# Tuning the elastic constant C12 of GaAs (zinc blende) by pressure

The question here is which pressure gives GaAs (zinc blende) an elastic constant C12 of 57 GPa, within 1 GPa. We calculate the elastic constant C12 with PBEsol, using Quantum ESPRESSO. We can only run the calculations at 0, 1.5, 3 and 6 GPa.

The search starts at 6 GPa, where the result is 77 GPa. I start at one end of the range, and the result is too high. This leaves settings on one side only. With 3 GPa, the value becomes 63 GPa. A linear estimate from the last two points puts the target at about 1.7 GPa. The closest setting available is 1.5 GPa, and it yields 57 GPa. Since the value is within the tolerance, the search ends.